# Searching among aluminium vacancies for a given defect formation energy

The question addressed here is which of 9 aluminium vacancies has a defect formation energy of 17.881 eV, within 0.400 eV. The defect formation energy is calculated with r2SCAN in the unnamed plane-wave code for one candidate at a time. As a starting point, the table below collects the outward shift of the neighbours of each candidate, as obtained in earlier calculations.

```
candidate,crystal structure,defect,mean outward shift of neighbours (Å)
Zr5Al2C3,R-3m,"Al vacancy, cell of 29 atoms",0.00
TiAl2Ag,P4/mmm,"Al vacancy, cell of 31 atoms",-0.01
Na7Al3O8,P-1,"Al vacancy (site 3 of 3), cell of 35 atoms",0.32
ScAl3N4,Pm-3m,"Al vacancy, cell of 31 atoms",0.17
Al2In3As5,R3m,"Al vacancy (site 2 of 2), cell of 39 atoms",-0.55
Cs3AlF6,Fm-3m,"Al vacancy, cell of 39 atoms",0.40
AlGa2As2N,Pm,"Al vacancy (next to 4 As), cell of 23 atoms",-0.30
Sc3Al2InN6,P3m1,"Al vacancy (site 2 of 2), cell of 47 atoms",0.13
Al4CdP4Se,R3m,"Al vacancy (site 4 of 4), cell of 39 atoms",0.18
```

For aluminium vacancies, earlier results indicate that a larger outward shift of the neighbours mostly comes with a higher defect formation energy. This relation is used to direct the search.

1. Starting with the Al vacancy in AlGa2As2N, the calculation gives a defect formation energy of 2.868 eV.
2. Since this is too low, a crystal with a larger outward shift of the neighbours is taken next: the Al vacancy in Na7Al3O8, with an outward shift of the neighbours of 0.32 Å, which gives 12.177 eV.
3. Because the value is below the target, the Al vacancy in Cs3AlF6 is tried next, since its outward shift of the neighbours of 0.40 Å is larger. It returns 17.898 eV.

This crystal is therefore the one that was sought, and the search ends here.